## Search among crystals that contain oxygen for a crystal with the wanted mean nearest-neighbour distance

The goal is a mean nearest-neighbour distance of 1.949 Å, with a tolerance of 0.010 Å. We go through 11 crystals that contain oxygen one at a time and calculate the mean nearest-neighbour distance with SCAN+rVV10 in VASP 6.6.1. For all candidates, the mean atomic mass is available beforehand, as listed below.

\begin{tabular}{lrr}
\hline
candidate & structure & mean atomic mass (u) \\
\hline
YCuO2 & R-3m & 46 \\
SiO2 & C222\_1 & 20 \\
ScVO4 & I4\_1/amd & 27 \\
Al2CO & R-3m & 20 \\
LaYGa2O6 & R32 & 46 \\
FeO & rock salt & 36 \\
YAgO2 & R-3m & 57 \\
GaWBiO6 & P312 & 62 \\
AlAgO2 & R-3m & 42 \\
YAuO2 & R-3m & 79 \\
LaGaO3 & R-3c & 51 \\
\hline
\end{tabular}

The choice follows a trend in earlier results for crystals that contain oxygen: where the mean atomic mass is higher, the mean nearest-neighbour distance is mostly larger as well. The first candidate is YAgO2, with a mean nearest-neighbour distance of 2.099 Å. The result lies above the target. We move to a lower mean atomic mass and take AlAgO2 (42 u), which yields 1.957 Å. With this result, the crystal matches the target, and the search finishes.